Calculations with PBEsol in VASP are used to find the share of Se replaced by S at which ZnSe (zinc blende) has a band gap of 1.560 eV, to within 0.040 eV. Calculations are available for 0, 25, 50, 75 and 100 % only.

Starting at 75 %, a value of 1.788 eV is obtained.

With the value too high and only one run available, the direction is unknown. A second run is therefore made at 100 %, giving 2.088 eV.

A linear estimate from the last two runs places the target at about 56 %, so the nearest available setting, 50 %, is used. It gives 1.546 eV.

With this, the tolerance is satisfied. In total, three runs were made.